## Searching crystals of space group P4/mbm that contain oxygen for a target formation energy

Which of 10 crystals of space group P4/mbm that contain oxygen has a formation energy of −1.7773 eV/atom, within 0.0800 eV/atom? This is found by calculations with r2SCAN in VASP 6.6.1, one candidate at a time.

For each candidate, the mean atomic mass is known in advance. The values are as follows.

| candidate | mean atomic mass (u) |
|---|---|
| MoSO6 | 28.00 |
| NaNbO3 | 32.78 |
| CrTeO6 | 34.45 |
| CrMoO6 | 30.49 |
| Sr2MgWO6 | 47.94 |
| Sr2HfSnO6 | 56.84 |
| NaSbO3 | 38.55 |
| LiTaO3 | 47.18 |
| SrHfO3 | 62.82 |
| Sr2ZrSnO6 | 48.12 |

For crystals of space group P4/mbm that contain oxygen, earlier results indicate that a higher mean atomic mass mostly goes with a lower formation energy. The candidates are chosen with this in mind. A first calculation is made for Sr2HfSnO6. It gives −3.1340 eV/atom. The result is too low. A lower mean atomic mass is therefore sought. CrTeO6 is chosen (34.45 u), and it gives −1.0160 eV/atom. From a straight line through the last two results, about 42.50 u is expected for the mean atomic mass. NaSbO3 is nearest among those left, with 38.55 u. It gives −1.7789 eV/atom. With this crystal, the search is complete after three runs.